Matching a target maximum atomic spin moment among crystals of space group P4/mmm that contain platinum

Candidates from a set of 10 crystals of space group P4/mmm that contain platinum are calculated one at a time with rSCAN in VASP 6.6.1, until one shows a maximum atomic spin moment of 3.05 μB within 0.01 μB. A relaxation with PBEsol provides the crystal structures used here. For each candidate, the density of states near the Fermi level is known from earlier calculations and appears in the table below.

```
candidate,DOS within 0.2 eV of the Fermi level (states/eV per atom)
FeCuPt2,0.626
Fe3Pt,0.679
FeNiPt2,0.583
FeNiPdPt,0.628
Fe5Ni2Pt3,0.652
FeNi6Pt,1.010
FeCoNiPt,0.498
LiFePt2,0.596
Co5Ni2Pt3,0.976
GdPtSn2,0.510
```

Among crystals of space group P4/mmm that contain platinum, a higher density of states near the Fermi level mostly goes with a smaller maximum atomic spin moment in earlier results. We use this trend to choose the next candidate. The first candidate, FeNiPt2, gives 3.40 μB. Being above the target, this points to a crystal with a higher density of states near the Fermi level, and FeNiPdPt, at 0.628 states/eV per atom, yields 3.36 μB. The last two results place the target at a density of states near the Fermi level of about 0.977 states/eV per atom on a straight line. Nearest among the remaining crystals is Co5Ni2Pt3 (0.976 states/eV per atom), which gave 2.07 μB. The straight line through the last two results meets the target at a density of states near the Fermi level of about 0.712 states/eV per atom, so Fe3Pt, with 0.679 states/eV per atom, comes next. It gives 3.05 μB. This crystal therefore matches the target of 3.05 μB, and the search stops after four runs.